## Selecting from films that contain selenium by ionisation energy

Which of 13 films that contain selenium has an ionisation energy of 5.71 eV, within 0.06 eV? The search answers this by calculating one candidate at a time with TPSS in VASP. A prior relaxation with r2SCAN provided the structures for these calculations.

The following table gives the band gap of each candidate. The values come from earlier calculations.

```json
[
  {"candidate": "Mg2SeS(100)", "crystal structure": "Pmmn", "film": "3.8 Å", "band gap (eV)": 2.27},
  {"candidate": "GeSn2Te2Se(11-20)", "crystal structure": "P3m1", "film": "4.3 Å", "band gap (eV)": 1.00},
  {"candidate": "Sn3TeSe2(100)", "crystal structure": "Immm", "film": "8.7 Å", "band gap (eV)": 0.51},
  {"candidate": "SnPbTeSe(11-20)", "crystal structure": "R3m", "film": "8.8 Å", "band gap (eV)": 0.94},
  {"candidate": "Cd3SeS2(010)", "crystal structure": "Imm2", "film": "12.6 Å", "band gap (eV)": 1.45},
  {"candidate": "ZnSe(110)", "crystal structure": "zinc blende", "film": "10.0 Å", "band gap (eV)": 2.01},
  {"candidate": "CuBiSeO(100)", "crystal structure": "P4/nmm", "film": "3.9 Å", "band gap (eV)": 0.47},
  {"candidate": "Pb2SeS(100)", "crystal structure": "P4/nmm", "film": "4.3 Å", "band gap (eV)": 1.75},
  {"candidate": "Zn3SeS2(11-20)", "crystal structure": "P3m1", "film": "7.7 Å", "band gap (eV)": 2.49},
  {"candidate": "LaSeF(11-20)", "crystal structure": "P6_3/mmc", "film": "8.4 Å", "band gap (eV)": 2.15},
  {"candidate": "Cd2TeSe(11-20)", "crystal structure": "P3m1", "film": "4.4 Å", "band gap (eV)": 2.38},
  {"candidate": "MgZn2Se3(010)", "crystal structure": "Imm2", "film": "12.2 Å", "band gap (eV)": 2.22},
  {"candidate": "Sn3Te2Se(010)", "crystal structure": "C2/m", "film": "13.1 Å", "band gap (eV)": 0.60}
]
```

The choice of candidates is guided by earlier results. For films that contain selenium, those with a larger band gap mostly have a higher ionisation energy.

The first run is for CuBiSeO(100). It gives 3.77 eV.

The target is higher than this. A larger band gap is needed. Zn3SeS2(11-20), with 2.49 eV, yields 5.95 eV.

By a straight line through the last two points, the target lies near a band gap of 2.27 eV. Of the candidates left, Mg2SeS(100) is closest, with 2.27 eV. It yields 5.43 eV.

A straight line through the last two results puts the target at a band gap of about 2.39 eV. Among the remaining candidates, Cd2TeSe(11-20) comes nearest, at 2.38 eV. It gives 5.75 eV.

This is within the tolerance. This crystal is the one sought.